# Biaxial strain in the (010) plane needed for a given density of states near the Fermi level in SrNb2C2 (P2/m)

The aim is to find the biaxial strain in the (010) plane at which SrNb2C2 (P2/m) has a density of states near the Fermi level of 0.64 states/eV per atom, within 0.01 states/eV per atom. Method: TPSS in VASP 6.6.1. All geometries come from an earlier relaxation with r2SCAN. Calculations can be done at -2, -1, 0, +1 and +2 % and at no other setting.

A run at −2 % yields 0.45 states/eV per atom.

Starting at the extreme setting left a value that is too low. Every remaining setting lies on one side. The next run uses 0 % and gives 0.53 states/eV per atom.

A straight line through the last two runs reaches the target at about +2.7 %. The nearest available setting is +2 %, which gives 0.64 states/eV per atom.

Close enough to the target. Search finished after three runs.